At which thickness of a film with (11-20) faces does the surface energy of AuPt (WC type) reach 1.73 J/m², within 0.01 J/m²? To answer this I ran calculations with PET-OMAD-S in UPET. Please keep in mind that the runs are restricted to 4.2, 6.9, 9.7 and 12.5 Å.

The starting point was 12.5 Å, where the result was 1.53 J/m². 6.9 Å was tried next, because the first run, made at the end of the range of settings, gave a value that was too low and left candidates on one side only. It gave 1.61 J/m². That moved in the right direction but fell short, so the next run was further on, at 4.2 Å, giving 1.73 J/m². As this is within the tolerance, no further runs were needed. The search took three runs in total.